Using VASP with PBE, we search for the biaxial strain in the (001) plane at which Nb3B4 (Immm) reaches a volume per atom of 10.36 Å³, within 0.02 Å³. Calculations are available only at the following settings: -3, -2, -1 and 0 %.

A first run at 0 % yields 10.50 Å³. The value so far is too high. Since stretching a crystal usually gives it more volume, the next setting should lie on the side this indicates, so we try −2 %. It gives 10.20 Å³. Taking the last two runs and joining them with a straight line, we expect the target at roughly −0.9 %. The closest available setting, −1 %, gives 10.35 Å³. The result lies within the tolerance, so no further runs are needed.